## Selecting from crystals of space group Im-3m by their densities

This section searches 8 crystals of space group Im-3m for one with a density of 1.86 g/cm³, to within 0.20 g/cm³. Candidates are calculated one at a time with PBE in VASP. For all candidates the mean atomic mass is available in advance, as shown below.

| candidate | mean atomic mass (u) |
|---|---|
| Ni3Si | 51.04 |
| AlH4 | 6.20 |
| As4S | 66.35 |
| Ho4Ti | 141.52 |
| B3C | 11.11 |
| Ta4N | 147.56 |
| TaF4 | 51.39 |
| Be4TeSe3 | 50.07 |

Earlier results for crystals of space group Im-3m indicate that a higher mean atomic mass mostly goes together with a higher density. The choice of candidates was based on this. The first candidate is TaF4, and its density comes out as 7.49 g/cm³. As this is above the target, the next candidate is AlH4, whose mean atomic mass of 6.20 u is lower. Its calculation yields 1.45 g/cm³. A straight line through the last two results puts the target at a mean atomic mass of about 9.27 u. Of the remaining candidates, B3C comes nearest, with 11.11 u, and it gives 2.93 g/cm³. Within the three runs that were made, no crystal reached the target. The remaining window for the mean atomic mass, bounded by 6.20 u below and 11.11 u above, follows from the results and from the rule that directed the search, and none of the untried candidates lies inside it. The nearest value obtained was that of AlH4, 1.45 g/cm³.